At which pressure does the mean nearest-neighbour distance of Si2GeSnO8 (Pm) reach 1.841 Å, within 0.001 Å? We answer this with MACE-MPA-0 calculations in MACE. Only the settings 0, 2.5, 5 and 7.5 GPa are available, so the search is limited to these values.

At 0 GPa, the first result is 1.854 Å. So far the result is too high. We know that pressure usually brings the atoms closer together, so the next run uses 5 GPa. It gives 1.841 Å. That is within the tolerance, and the search ends after two runs.